Search over pressure for SiO2 (rutile). Target minimum optical phonon frequency: 211.9 cm⁻¹ ± 1.0 cm⁻¹. Method PBEsol, program VASP. We can compute at 0, 4, 8 and 16 GPa, and at no setting in between.

Run 1: 0 GPa, result 216.7 cm⁻¹.

Too high on the first run, which already used an extreme setting. The search can only continue on the opposite side. 8 GPa gives 206.1 cm⁻¹.

Straight-line estimate: 3.6 GPa. Next run at 4 GPa, the nearest available, returns 211.4 cm⁻¹.

Close enough to the target of 211.9 cm⁻¹. Search finished.

Runs so far, in the order they were carried out:

| pressure (GPa) | min. optical phonon at Γ (cm⁻¹) |
|---|---|
| 0 | 216.7 |
| 8 | 206.1 |
| 4 | 211.4 |